# Choosing a crystal with a set volume per atom from a group of crystals of two elements

The question was which of 9 crystals of two elements would reach a volume per atom of 19.63 Å³, to within 0.50 Å³. To answer it, the volume per atom was calculated for one candidate after another with PBE, using VASP.

The known mean atomic mass of the candidates is listed in the next table.

```
candidate  structure  mean atomic mass (u)
CdSe4         I4/mmm                    86
MnAl2       fluorite                    36
In3Sb2         P-3m1                   118
Si4C           P-62m                    25
InAg2         P6/mmm                   110
HfRu5          F-43m                   114
Ge2S             R3m                    59
Si2As          F-43m                    44
SiO2          I4_122                    20
```

Since earlier results for crystals of two elements mostly paired a higher mean atomic mass with a larger volume per atom, this was used to decide which candidate to try.

For the first candidate, MnAl2, the volume per atom was 15.97 Å³. This was too low, so a crystal with a higher mean atomic mass was chosen next: Si2As, whose mean atomic mass was 44 u. It gave 18.50 Å³. The last two results, joined by a straight line, pointed to a mean atomic mass of about 48 u. The next candidate was therefore Ge2S, with 59 u, and it gave 19.60 Å³. Since this was close enough to 19.63 Å³, this crystal was the one looked for and the search ended after three runs.